With r2SCAN+rVV10 in VASP 6.6.1, the minimum optical phonon frequency of 8 crystals of two elements is calculated in turn to find one within 3.00 cm⁻¹ of 56.89 cm⁻¹. Earlier calculations supply the following values of volume per atom:

| candidate | volume per atom (Å³) |
|---|---|
| B2S3 (R-3c) | 17.8 |
| InAs (wurtzite) | 28.2 |
| SnO (P4/nmm) | 17.2 |
| BN (P6_3/mmc) | 8.8 |
| SnS (P4/nmm) | 25.3 |
| SrF2 (fluorite) | 16.0 |
| InSe (P-6m2) | 29.5 |
| SnSe (P4/nmm) | 27.9 |

Among crystals of two elements, a larger volume per atom mostly goes with lower values of minimum optical phonon frequency, according to earlier results. The search uses this.

Calculated first, SnO gives 117.34 cm⁻¹. This is more than the target, which points toward a larger volume per atom. SnS, with 25.3 Å³, gives 64.20 cm⁻¹. Linear estimate from the last two results: a volume per atom of about 26.4 Å³. Next is SnSe, nearest at 27.9 Å³, giving 56.95 cm⁻¹. That meets the target of 56.89 cm⁻¹, and the search stops after three runs.